Finding the pressure that gives HfN (rock salt) the wanted volume per atom

At which pressure does the volume per atom of HfN (rock salt) reach 11.800 Å³, within 0.020 Å³? I answer this question with PBE calculations in SIESTA. For this question, I am limited to 0, 3, 6 and 12 GPa.

A run at 3 GPa comes first, and it yields 11.678 Å³.

My result is too low at this point. Since pressure lowers the volume per atom, the next setting should be 0 GPa. It gives 11.808 Å³.

This is within the tolerance, so the search ends here.

An interpolation between the runs suggests that exactly 11.800 Å³ corresponds to about 0.18 GPa.